# Which of the crystals of three elements came closest to the wanted bulk modulus

Which of 13 crystals of three elements had a bulk modulus of 56.81 GPa, within 8.00 GPa? To find out, we calculated the bulk modulus of one candidate at a time, using PET-OMat-S in UPET 0.3.1. For each candidate, the mean nearest-neighbour distance was available from earlier calculations, and we gathered these values into the table below.

```
candidate  structure  mean nearest-neighbour distance (Å)
BaSrSi4        P-3m1                                 2.71
GdB3C3           R3m                                 1.66
CoWGe          P-62m                                 2.41
Al3CoRu2        Pmmm                                 2.54
Ca4IBr7           Cm                                 2.93
AlCoAg2         P3m1                                 2.59
TaV5N6         P-6m2                                 2.09
AlCuPt2       I4/mmm                                 2.66
Zr4Pt7Ge6      Im-3m                                 2.70
Ni2Pt2W         C2/m                                 2.61
TiAl2Pt       P4/mmm                                 2.70
Fe2Co2Au3       I4mm                                 2.61
Ni3RhRu           Cm                                 2.53
```

Among crystals of three elements, a larger mean nearest-neighbour distance had mostly gone together with a lower bulk modulus in earlier results. This pattern helped us decide which candidate to try.

The search started with TaV5N6. The calculation gave 344.71 GPa. The last value was too high, so we looked for a larger mean nearest-neighbour distance. With 2.93 Å, Ca4IBr7 fit, and it gave 23.83 GPa. We drew a straight line through the last two results. It reached the target at a mean nearest-neighbour distance of about 2.84 Å, so we took BaSrSi4, the closest remaining candidate at 2.71 Å. It gave 51.66 GPa. The value lay within the tolerance, so this crystal was the one, and the search was complete after three runs.